Here we search 12 crystals of space group P-42_1m for one whose formation energy comes to -1.8749 eV/atom within 0.1000 eV/atom. Calculations with r2SCAN in VASP are run for one candidate at a time.

The following table gives, for each candidate, the mean nearest-neighbour distance found in earlier calculations.

| candidate | mean nearest-neighbour distance (Å) |
|---|---|
| Sr2CdSi2O7 | 1.82 |
| WSe3 | 2.29 |
| ZrHfO4 | 2.08 |
| NbVO4 | 1.96 |
| MgSb2O6 | 1.93 |
| Sr2MgPb2O7 | 2.08 |
| TiRuO4 | 1.93 |
| HfWO4 | 1.99 |
| HfSnO4 | 2.07 |
| Li2GePbS4 | 2.42 |
| HfSnS4 | 2.51 |
| NaSn5 | 2.91 |

A useful guide here comes from earlier results for crystals of space group P-42_1m. In these, a larger mean nearest-neighbour distance is mostly found together with a higher formation energy, and we chose candidates accordingly.

The first candidate is NbVO4, and its formation energy comes out as -2.8722 eV/atom. This is too low, so we next take a crystal with a larger mean nearest-neighbour distance: WSe3, whose mean nearest-neighbour distance is 2.29 Å. It gives -0.0757 eV/atom. That is too high. The next candidate should have a smaller mean nearest-neighbour distance, so we choose HfWO4, with 1.99 Å, and obtain -2.8067 eV/atom. We need to bring the value up, so the next crystal should have a larger mean nearest-neighbour distance. We pick Sr2MgPb2O7 (2.08 Å) and get -1.9711 eV/atom. So this is the crystal that was sought, and the search ends at this point.